Adjusting strain along [010] under uniaxial stress to reach a chosen density in WAs2 (C2/m)

Aim: find the strain along [010] under uniaxial stress at which the density of WAs2 (C2/m) reaches 10.507 g/cm³, within 0.010 g/cm³. Calculations with PET-OMat-S in UPET answer this. Calculations can be done at 0, +1, +2 and +3 % and at no other setting.

Run 1 is at +3 %. It gives 10.478 g/cm³.

The value is too low. We know that stretching a crystal usually lowers its density. So we move to +2 %. The result is 10.530 g/cm³.

The target 10.507 g/cm³ falls between two neighbouring settings, +2 % and +3 %. Neither result is within the tolerance. The search stops here. The nearest result comes from +2 % and is 10.530 g/cm³. Interpolating linearly, the target would be reached at about +2.4 %.